# Looking through crystals of space group Cm to match a required Young's modulus

I wanted to find out which of 9 crystals of space group Cm had a Young's modulus of 75 GPa, within 6 GPa. The candidates were calculated one at a time with MACE-MPA-0 in MACE. The following table gives the mean nearest-neighbour distance of the candidates, which had been calculated earlier.

```
candidate    mean nearest-neighbour distance (Å)
La3ScO6                                   2.2254
TiNb2Mo5                                  2.7339
AlGaInN3                                  1.9638
TaNb3V2C3                                 2.1159
Al4As3P                                   2.4281
AlGa5In2As8                               2.5021
Al3InSbAs3                                2.5237
ZrHfTi4N6                                 2.1180
Cd4HgTe3S2                                2.6696
```

For crystals of space group Cm, earlier results had shown that a larger mean nearest-neighbour distance mostly went with a lower Young's modulus. The next candidate was chosen with this in mind.

For the first candidate, Cd4HgTe3S2, the Young's modulus was 37 GPa.

This was too low, so a crystal with a smaller mean nearest-neighbour distance was chosen next: Al3InSbAs3, whose mean nearest-neighbour distance was 2.5237 Å. It gave 73 GPa.

This was the crystal that was being looked for, so the search ended.